Here is the search for a mean nearest-neighbour distance of 1.9120 Å, within 0.0300 Å, among 10 crystals that contain titanium. Each candidate was calculated in turn with r2SCAN in the unnamed plane-wave code.

Below is the mean atomic mass of each candidate, which was known beforehand.

```
candidate	structure	mean atomic mass (u)
Ti5TaO10	Amm2	36
TiMoSi2Ge2	F222	58
TiNb2N3	Immm	46
Li8TiO6	P6_3cm	13
Ti4Mo4C5	Cm	49
Sr2ZrTiO6	I4/m	41
TiTaGe2	Pmmm	94
Ti4NbN5	R-3m	35
TiNi4PbO8	F-43m	44
Ti2AlRu	P3m1	56
```

For crystals that contain titanium, previous results suggest that the mean atomic mass and the mean nearest-neighbour distance mostly rise together. Candidates with a higher mean atomic mass should therefore have a larger mean nearest-neighbour distance, and I chose on that basis.

I started with TiTaGe2, which gave 2.7765 Å. Too high, so I picked Ti5TaO10, whose mean atomic mass of 36 u is lower. Its result was 1.9311 Å. That matches the target of 1.9120 Å, so the search among the crystals ended here after two runs.